For Li2TaNbO6 (R3), we seek the biaxial strain in the (0001) plane giving a minimum direct gap of 5.750 eV, with a tolerance of 0.005 eV, from PBEsol0 calculations carried out in VASP 6.6.1. The crystal structures had been relaxed with PBEsol before these calculations. Calculations are available only at -1.6, -0.8, 0, +0.8 and +1.6 %.

The first run, at +0.8 %, gives 5.713 eV. With the value too low and only one point available, the direction is unclear. A second run at -0.8 % gives 5.764 eV.

A straight line through the last two runs reaches the target at about -0.36 %. The nearest available setting, 0 %, gives 5.740 eV. Between -0.8 % and 0 %, two adjacent settings, the result passes through 5.750 eV without either run falling within the tolerance. The search thus ends without a match. The nearest result, 5.740 eV, belongs to 0 %, and interpolation places the target at about -0.33 %.